The question addressed here is which biaxial strain in the (0001) plane brings the volume per atom of Bi2SbTe3 (P3m1) to 33.3 Å³, to within 0.1 Å³, and it is answered by a series of PBE+D3(BJ) calculations with VASP. Only the settings -2, -1, 0, +1 and +2 % are admissible in the runs, which means that the search proceeds over these values alone.

A first calculation at 0 % gives a value of 32.7 Å³. As the current result is too low and stretching a crystal usually gives it more volume, the search continues on the side this indicates, with +2 %. That run gives 33.3 Å³. This lies within the tolerance around the target of 33.3 Å³, so the search ends here after two runs.